At which biaxial strain in the (001) plane does the density of Na7LiB4O10 (P1) come to 2.48 g/cm³, to within 0.01 g/cm³? Calculations with SevenNet-l3i5 in SevenNet are used to answer this. Calculations are available only at the following settings: -2, -1, 0, +1 and +2 %.

The first run, at 0 %, gives 2.42 g/cm³. So far the result is too low. It is known that stretching a crystal usually lowers its density. The search therefore moves to −1 %, which yields 2.45 g/cm³. A straight line through the last two runs reaches the target at about −2.0 %. The nearest available setting is −2 %, which gives 2.47 g/cm³. This value meets the target of 2.48 g/cm³ within the tolerance, which concludes the search.